# The Fermi velocity of ZrHf (WC type) as a function of biaxial strain in the (0001) plane

The task is to find the biaxial strain in the (0001) plane at which ZrHf (WC type) has a Fermi velocity of 3.308 ×10⁵ m/s, to within 0.007 ×10⁵ m/s. The calculations use PBE in CP2K. The calculations can be set up for the following settings and no others: 0, +1, +2 and +3 %.

The first run, at 0 %, gives 3.167 ×10⁵ m/s. The first result, taken at an end of the range, was too low. This leaves only one direction open. Running with +2 % gives 3.264 ×10⁵ m/s.

A straight line through the last two runs reaches the target at about +2.9 %. The nearest available setting is +3 %, which gives 3.304 ×10⁵ m/s. The value is close enough to the target, so the search ends after three runs.